Our question: which of 16 crystals that contain scandium has a band gap of 1.860 eV, within 0.200 eV? We calculate the band gap for one candidate at a time, with r2SCAN in the unnamed plane-wave code. We already know the formation energy of every candidate from earlier calculations. Here they are.

```json
[
  {"candidate": "YScAlGaN4", "structure": "Pm", "formation energy (eV/atom)": -1.39},
  {"candidate": "Sc3Al3Ga2Ru", "structure": "P-62m", "formation energy (eV/atom)": -0.74},
  {"candidate": "Sc2Si2O7", "structure": "P2_1/m", "formation energy (eV/atom)": -3.38},
  {"candidate": "La2ScAlO6", "structure": "P4/mmm", "formation energy (eV/atom)": -3.62},
  {"candidate": "ScTaPb2O6", "structure": "P2_1/c", "formation energy (eV/atom)": -2.60},
  {"candidate": "YScV2O8", "structure": "I-4", "formation energy (eV/atom)": -3.19},
  {"candidate": "ScNb3Re2", "structure": "Imm2", "formation energy (eV/atom)": -0.18},
  {"candidate": "ThSc3As4", "structure": "Pm-3m", "formation energy (eV/atom)": -1.54},
  {"candidate": "ScAgSn", "structure": "P-62m", "formation energy (eV/atom)": -0.50},
  {"candidate": "ScAuSn", "structure": "half-Heusler", "formation energy (eV/atom)": -0.87},
  {"candidate": "Sc2Si2B", "structure": "I4/mmm", "formation energy (eV/atom)": -0.12},
  {"candidate": "ScOs2", "structure": "P6_3/mmc", "formation energy (eV/atom)": -0.44},
  {"candidate": "Sc4GaN5", "structure": "Immm", "formation energy (eV/atom)": -1.76},
  {"candidate": "Sc3Ga4InO12", "structure": "C2/m", "formation energy (eV/atom)": -2.71},
  {"candidate": "Sc2N", "structure": "I4_1/amd", "formation energy (eV/atom)": -1.42},
  {"candidate": "LuSc3Al2Ga2O12", "structure": "R3", "formation energy (eV/atom)": -3.22}
]
```

We can use a trend seen in crystals that contain scandium. Those with a higher formation energy mostly have a smaller band gap. We begin with ScAgSn. Its calculated band gap is 0.000 eV. To bring the value up, the next candidate has a lower formation energy: Sc4GaN5 (-1.76 eV/atom). The result is 0.815 eV. A linear estimate gives a formation energy of about -3.38 eV/atom. We choose Sc2Si2O7, whose formation energy of -3.38 eV/atom is the closest remaining. The calculation gives 5.119 eV. Since the value exceeds the target, the next candidate should have a higher formation energy. This is ScTaPb2O6, at -2.60 eV/atom, which yields 3.030 eV. So far, nothing fits. Our rule, applied to the results, narrows the formation energy to the range from -2.60 eV/atom to -1.76 eV/atom. We have no untried crystal in that range. The best we found was Sc4GaN5, at 0.815 eV.